Sought among 11 crystals of three elements: a volume per atom of 10.31 Å³, within 0.50 Å³. Candidates are calculated one at a time with LDA in GPAW.

Candidates and their known mean atomic mass:

```
candidate  structure  mean atomic mass (u)
ScNi2Sn      Heusler                    70
Al4CoIr       P4/mmm                    60
TiNbMn4       P6_3mc                    60
ZrTiN2         P-6m2                    42
CdSe3C          R-3c                    72
GeSeS             Cc                    61
InH2N           P3m1                    33
Pb2SeS          Pmmn                   131
Na2PtC2        P-3m1                    53
Mg3BN3        P4/mmm                    18
Ta6Si2Ge       P-62m                   135
```

The search is guided by earlier results for crystals of three elements: where the mean atomic mass is higher, the volume per atom is mostly larger as well.

The first candidate, Ta6Si2Ge, gives 15.92 Å³.

The value is above the target, so the next candidate has a lower mean atomic mass. This is CdSe3C (72 u), which gives 21.83 Å³.

The result for CdSe3C runs against the rule of thumb, showing that more than mean atomic mass matters. The search continues. Since the result is too high, the next candidate has a lower mean atomic mass. I chose Mg3BN3 (18 u), which gives 10.29 Å³.

Done after three runs: Mg3BN3 reaches 10.29 Å³.